The aim is a volume per atom of 14.41 Å³ for InCuO2 (P3m1), within 0.02 Å³, and the setting to vary is the biaxial strain in the (0001) plane. Each run is a MACE-MPA-0 calculation in MACE 0.3.16. The runs I have available cover -2.25, -1.5, -0.75 and 0 % and nothing in between.

To start, I take -1.5 % and get 14.28 Å³. The current result is too low. I use the fact that stretching a crystal usually gives it more volume, so 0 % is the natural next step. It gives 14.50 Å³.

A linear estimate based on the last two runs points to about -0.61 %. At -0.75 %, the nearest available setting, the result is 14.40 Å³. This is close enough to the target of 14.41 Å³, and the search ends after three runs.

All the runs I went through are set out below in the order in which they were done.

```
strain (%)  volume per atom (Å³)
-1.5                       14.28
0                          14.50
-0.75                      14.40
```